**Locating a crystal with a set mean nearest-neighbour distance among crystals of space group P6/mmm**

The mean nearest-neighbour distance of 11 crystals of space group P6/mmm is calculated one candidate at a time, with optB86b-vdW in VASP 6.6.1, until one reaches 2.051 Å within 0.030 Å. Each candidate is listed with its known mean atomic mass:

```
candidate  mean atomic mass (u)
NbAu2                    162.28
ZrB2                      37.61
NbGa2                     77.45
TaB2                      67.52
Ni6MoSi6                  47.43
LaRu3Si2                  83.05
MoB2                      39.19
WO3                       57.96
NbB2                      38.18
VB2                       24.19
LaNi5                     72.06
```

Earlier results for crystals of space group P6/mmm show that a higher mean atomic mass mostly goes with a larger mean nearest-neighbour distance. This guides the choice of candidates.

The first candidate is NbGa2, with a mean nearest-neighbour distance of 2.642 Å. This is too high, so the next candidate has a lower mean atomic mass: VB2, with 24.19 u. It gives 1.917 Å. The last two results, joined by a straight line, suggest a mean atomic mass of about 34.03 u. The nearest candidate still available is ZrB2 at 37.61 u. It gives 2.067 Å. This meets the target within the tolerance, so the search ends here with this crystal.